The aim is to find which of 12 crystals that contain germanium has a minimum direct gap of 3.518 eV within 0.100 eV. Calculations with LDA in CP2K treat the candidates one after the other. The crystal structures come from a prior relaxation with PBE.

All candidates come with a known mean atomic mass, given in the following table.

| candidate | structure | mean atomic mass (u) |
|---|---|---|
| Si2GeO6 | C222 | 25.0 |
| Si3Ge3N8 | C2 | 29.6 |
| LaYGeO4 | I4mm | 52.1 |
| Mg2SiGeN4 | Pc | 25.7 |
| SiGe5N8 | R-3m | 35.9 |
| Si3Ge3N8 | R3 | 29.6 |
| Ge3N4 | P6_3/m | 39.1 |
| Si10GeSn | Cm | 39.3 |
| Si4Ge | C2/m | 37.0 |
| Si11Ge | Pmm2 | 31.8 |
| Zr2SiGeO8 | I-4 | 34.3 |
| Si3GeSn2N8 | Pm | 36.2 |

The choice of candidates follows a trend seen in earlier results for crystals that contain germanium. In these, a higher mean atomic mass usually comes with a smaller minimum direct gap. The search begins with Si3Ge3N8 (R3), which yields 2.983 eV. The value falls short of the target. We therefore choose Mg2SiGeN4, whose mean atomic mass is lower at 25.7 u, and obtain 3.518 eV. This makes it the crystal sought, and the search stops here.